At what pressure does CoRh (R-3m) attain a volume per atom of 12.05 Å³, to within 0.01 Å³? Calculations with PBEsol in Quantum ESPRESSO are used to answer this. Within this study, a crystal can be evaluated at 0, 1.5, 3 and 4.5 GPa only.

The search begins at 0 GPa, where the result is 12.27 Å³. The result up to this point is too high. Given that pressure lowers the volume per atom, the setting 1.5 GPa is examined next. It gives 12.20 Å³. A linear estimate from the last two runs places the target near 4.7 GPa. The closest setting available is 4.5 GPa, which yields 12.05 Å³. The result lies within the tolerance, so the search is concluded.